Searching crystals of three elements for a target mean nearest-neighbour distance

Among 10 crystals of three elements, we seek one whose mean nearest-neighbour distance is 1.8807 Å within 0.0300 Å, calculating candidates one by one with LDA in CP2K 2026.2.

The table gives the known mean atomic mass of every candidate.

```
candidate          mean atomic mass (u)
HgSnSe2 (P-4m2)                  119.31
Si3SnC2 (P321)                    37.83
LaAlO3 (I4/mcm)                   42.78
Ge2Sb2Te5 (P-3m1)                114.09
Cs3VO4 (I-42m)                    64.21
Si7Ge4C (Cm)                      41.59
LaCuAs2 (P4/nmm)                  88.08
ZrMo3N4 (Cmmm)                    54.39
CrCuTe2 (P-4m2)                   92.69
CaAs2O6 (P-31m)                   31.77
```

For crystals of three elements, earlier results link a higher mean atomic mass with a larger mean nearest-neighbour distance in most cases, which indicates where to look next. For Ge2Sb2Te5, the first candidate, the result is 2.9591 Å. This is too high, so a crystal with a lower mean atomic mass is next: Si3SnC2, with 37.83 u. It gives 1.8962 Å. The search therefore ends here, with this crystal as the one sought.